**The maximum zone-centre phonon frequency without LO shift across crystals of four elements and the search for a target value**

Among 13 crystals of four elements, which one reaches a maximum zone-centre phonon frequency without LO shift of 251.58 cm⁻¹, within 7.00 cm⁻¹? We calculate the maximum zone-centre phonon frequency without LO shift with PBEsol in VASP 6.6.1, candidate by candidate.

The following table lists the bulk modulus of the candidates. All values come from earlier calculations.

```
candidate     structure  bulk modulus (GPa)
GaTlAsP             R3m               60.77
AlGa2In2P5           Cm               76.82
Al4SbAsP2         P-42m               72.75
MnFeNiPt           P4mm              197.21
Ga3SbAsP             Cm               66.79
AlIn2P2N           P3m1               86.23
Cd3HgSeS3          P3m1               58.46
Al2Ga4Sb3As3       P3m1               59.67
TiTaAlRu           P4mm              160.08
Mg3Zn2CdTe6        P31m               41.06
SnPb4Se3S2         R-3m               56.26
MgCd3TeSe3         P3m1               47.49
Ga2InSb2As         Imm2               53.05
```

Earlier results for crystals of four elements show a trend. Those with a higher bulk modulus mostly have a higher maximum zone-centre phonon frequency without LO shift. We use this to guide the choice.

The first candidate is Cd3HgSeS3. Its maximum zone-centre phonon frequency without LO shift comes out as 287.91 cm⁻¹. Too high. The next choice is Mg3Zn2CdTe6, whose bulk modulus is lower, at 41.06 GPa. Its result is 257.45 cm⁻¹. This is the crystal we were looking for. Its result matches the target, 251.58 cm⁻¹.